This search looks for the strain along [110] under uniaxial stress that brings the uniaxial stress of Zn5Ni4Ag (P4/mmm) to -1.1 GPa, with a tolerance of 0.1 GPa, using PET-OMat-S calculations run in UPET. The calculations are restricted to the following settings: -1.5, -0.75, +0.75 and +1.5 %.

A first calculation at +1.5 % gives a value of 1.3 GPa.
Because more stretching needs more tensile stress, a result that is too high tells us which side of the range to try next. We therefore choose +0.75 % and obtain 0.7 GPa.
Drawing a straight line through the two most recent points gives roughly -1.50 % for the target. The closest setting we can use is -1.5 %, and it yields -1.1 GPa.
The result is close enough to the target of -1.1 GPa, and the search stops after three runs.